Among 10 crystals that contain barium, one is sought whose band gap equals 0.99 eV within 0.10 eV. Each candidate is calculated in turn with HSE06 in VASP. Values of the volume per atom for the candidates are known from earlier calculations and are collected below.

| candidate | structure | volume per atom (Å³) |
|---|---|---|
| Ba2HfSe2S2 | I4/mmm | 28.59 |
| Ba2TiPbO6 | Fm-3m | 13.96 |
| BaTiO3 | cubic perovskite | 12.60 |
| Ba2SO | P-3m1 | 25.76 |
| BaLiCuO2 | P-4m2 | 16.26 |
| Ba2TiSnO6 | Fm-3m | 13.28 |
| BaCaScTaO6 | F-43m | 13.41 |
| Ba2Ca2BiPS | I4mm | 33.72 |
| Ba2HfSe4 | I4/mmm | 30.96 |
| BaMoO4 | I4_1/a | 16.84 |

Among crystals that contain barium, a larger volume per atom has mostly gone with a smaller band gap in earlier results, and the search makes use of this.

The calculation for BaMoO4, the first candidate, gives 5.74 eV. This is too high, so the next candidate should have a larger volume per atom: Ba2Ca2BiPS, with 33.72 Å³. It gives 0.97 eV. This crystal meets the target of 0.99 eV within the tolerance, and the search ends after two runs.